## Screening films with (11-20) faces for a given electron affinity

One candidate at a time, revTPSS calculations in VASP give the electron affinity of 10 films with (11-20) faces, until one reaches 3.920 eV within 0.060 eV. A relaxation with r2SCAN preceded these calculations and fixed the structures.

For each candidate, the band gap is already known from previous calculations:

<table>
<tr><th>candidate</th><th>crystal structure</th><th>film</th><th>band gap (eV)</th></tr>
<tr><td>LiBC(11-20)</td><td>P6_3/mmc</td><td>5.5 Å</td><td>0.89</td></tr>
<tr><td>InSb(11-20)</td><td>wurtzite</td><td>6.9 Å</td><td>0.76</td></tr>
<tr><td>Sn3TeSe2(11-20)</td><td>P-3m1</td><td>8.7 Å</td><td>0.78</td></tr>
<tr><td>SnPb2Se3(11-20)</td><td>P-3m1</td><td>4.3 Å</td><td>1.39</td></tr>
<tr><td>Al5SbAs3P(11-20)</td><td>R3m</td><td>6.1 Å</td><td>0.19</td></tr>
<tr><td>Si3Ge2Sn(11-20)</td><td>P3m1</td><td>8.1 Å, H-capped</td><td>1.19</td></tr>
<tr><td>HgCdTe2(11-20)</td><td>R3m</td><td>9.4 Å</td><td>1.10</td></tr>
<tr><td>MgSe(11-20)</td><td>wurtzite</td><td>10.6 Å</td><td>3.16</td></tr>
<tr><td>KNO3(11-20)</td><td>R3m</td><td>11.0 Å</td><td>3.33</td></tr>
<tr><td>NaTaN2(11-20)</td><td>R-3m</td><td>9.3 Å</td><td>1.62</td></tr>
</table>

The choice of candidate follows a pattern seen earlier for films with (11-20) faces. Where the band gap is larger, the electron affinity is mostly smaller.

We begin with Al5SbAs3P(11-20). Its electron affinity comes out as 5.017 eV.

This is too high, so a crystal with a larger band gap is next: NaTaN2(11-20), with 1.62 eV. It gives 2.146 eV.

The last two results, joined by a straight line, reach the target at a band gap of about 0.74 eV. Next comes InSb(11-20), the closest left at 0.76 eV, which gives 4.202 eV.

Based on a straight line through the last two values, the target lies at a band gap of approximately 0.88 eV. The closest candidate not yet calculated is LiBC(11-20), at 0.89 eV, and its result is 3.214 eV.

The result is below the target. We turn to Sn3TeSe2(11-20), whose band gap is smaller at 0.78 eV, and obtain 3.771 eV.

No crystal meeting the condition was found in five runs. Taken together with the guiding rule, the results narrow the wanted band gap to the interval between 0.76 eV and 0.78 eV. The untried candidates all lie outside it, so the search ends. The closest value obtained was 3.771 eV, for Sn3TeSe2(11-20).